Goal: find the biaxial strain in the (001) plane that brings the strain normal to the plane of Ga2PN (P4/mmm) to 0.9 %, give or take 0.2 %. Method: HSE06, code: the unnamed code. Calculations can be done at -2.4, -1.2, +1.2 and +2.4 %, and at no other setting.

A first calculation at +1.2 % yields −0.7 %. Our last value was too low, and since a crystal that is stretched in a plane usually gets thinner across it, we know where to look next. The run at −1.2 % gives 0.8 %. That is close enough to 0.9 % to count, so the search ends after two runs.